### Finding the pressure that gives TiCu (P4/nmm) a chosen mean nearest-neighbour distance

The goal is the pressure at which TiCu (P4/nmm) has a mean nearest-neighbour distance of 2.5917 Å, to within 0.0020 Å. Each run uses PBE in CP2K 2026.2. The choice of setting is limited to 0, 1.5, 3, 4.5 and 6 GPa.

Start at 6 GPa. This gives 2.5737 Å.
The result is too low, and pressure usually brings the atoms closer together. So 3 GPa is the next setting. It yields 2.5911 Å.
Close enough to the target of 2.5917 Å. The search ends after two runs.